Finding the share of Y replaced by In that gives Y3AlO6 (R3) the wanted transverse speed of sound

At which share of Y replaced by In does the transverse speed of sound of Y3AlO6 (R3) reach 3.145 km/s, within 0.020 km/s? To answer this, we ran SevenNet-0 calculations in SevenNet. Keep in mind that results exist only at 0, 33.3, 66.7 and 100 %.

We start at 0 %, which gives 3.618 km/s. An extreme setting was tried first. The value there is too high. Only one direction is left open. Setting 66.7 % is run next. It yields 3.305 km/s. Since the last step helped but not enough, we push on to 100 %, which gives 3.151 km/s. It is within the tolerance, so the search is done after three runs.

To keep track, the runs above are listed again in the table, in the same order in which they were made.

```
share replaced (%)  transverse speed of sound (km/s)
0                                              3.618
66.7                                           3.305
100                                            3.151
```